The aim is to find the biaxial strain in the (0001) plane that gives TaVSe4 (P-6m2) a maximum atomic spin moment of 1.17 μB, to within 0.01 μB. Runs with PBE in CP2K 2026.2 settle the question. Each crystal structure had first been relaxed with PBE+D3(BJ), and these calculations build on that. Runs are available only at the following settings: -3, -2, -1 and 0 %.

The first run, at 0 %, gives 1.27 μB. A first run at the edge of the range gave too high a value. There is nothing further out to try, so the search moves inward to −1 %, which yields 1.25 μB. The last step went the right way but not far enough, so the next run goes further, to −2 %. It gives 1.21 μB. A linear estimate from the last two runs points to about −3.0 %. The run is made at −3 %, the nearest available setting, and yields 1.17 μB. That falls within the tolerance, which completes the search in four runs.